## Which biaxial strain in the (0001) plane gives TiCrC2 (R-3m) the wanted density

I want to know at which biaxial strain in the (0001) plane the density of TiCrC2 (R-3m) reaches 5.700 g/cm³, within 0.008 g/cm³. I answer this with PBEsol calculations in VASP. The available runs cover 0, +0.5, +1 and +1.5 % and nothing in between.

I start at 0 % and get 5.753 g/cm³.

At this point the value was too high, and it is known that stretching a crystal usually lowers its density. Following that, I tried +0.5 %, which gave 5.714 g/cm³.

Right direction, but not far enough. At +1.5 % the result is 5.637 g/cm³.

The runs at +0.5 % and +1.5 % bracket the target. Next is +1 %, between the two: 5.675 g/cm³.

I found no setting that works. +0.5 % and +1 % are neighbouring settings, and the target of 5.700 g/cm³ lies between their results, but neither result is within the tolerance. The closer one is +0.5 %, at 5.714 g/cm³. A straight line between the two results reaches the target at about +0.68 %.

For reference, here are all the runs from this entry, in the order they were made.

| strain (%) | density (g/cm³) |
|---|---|
| 0 | 5.753 |
| 0.5 | 5.714 |
| 1.5 | 5.637 |
| 1 | 5.675 |